**Selecting from crystals of space group Immm by formation energy**

Calculations with PBEsol in the unnamed code are used to find which of 8 crystals of space group Immm has a formation energy of −0.9298 eV/atom to within 0.0200 eV/atom, treating one candidate at a time. Values of the volume per atom from earlier calculations are available for all candidates and are collected below.

| candidate | volume per atom (Å³) |
|---|---|
| Ti3VS8 | 18.4 |
| NbPd2 | 15.3 |
| TiPd2 | 14.8 |
| Li9SbAs2 | 15.1 |
| TiV3S8 | 17.3 |
| Li9Sb2As | 16.1 |
| Pd2Mo | 14.5 |
| TaPd2 | 15.3 |

Among crystals of space group Immm, earlier results indicate that a larger volume per atom mostly goes with a lower formation energy. The search uses this as a guide. For TiPd2, the first candidate, the result is −0.6491 eV/atom. Since the value exceeds the target, the next candidate should have a larger volume per atom. The calculation for Li9Sb2As, whose volume per atom is 16.1 Å³, gives −0.6665 eV/atom. Because the result lies above the target, the choice falls on a crystal with a larger volume per atom, namely TiV3S8 (17.3 Å³). The calculated value is −0.9389 eV/atom. The result matches the target of −0.9298 eV/atom within the tolerance, so this crystal is the one sought, found after three runs.